**Finding the pressure at which ScAlN2 (R3m) reaches a target lattice parameter a**

At which pressure does the lattice parameter a of ScAlN2 (R3m) come to 3.21 Å, within 0.01 Å? This was determined from r2SCAN calculations in VASP. Only the settings 0, 4, 8 and 16 GPa are accessible in the present set of runs.

The first run, at 0 GPa, gives 3.26 Å. At this stage the result was too high. It is known that pressure usually shortens the lattice parameters, so 8 GPa was chosen next, giving 3.21 Å. The result agrees with the target of 3.21 Å within the tolerance, so the search stopped here.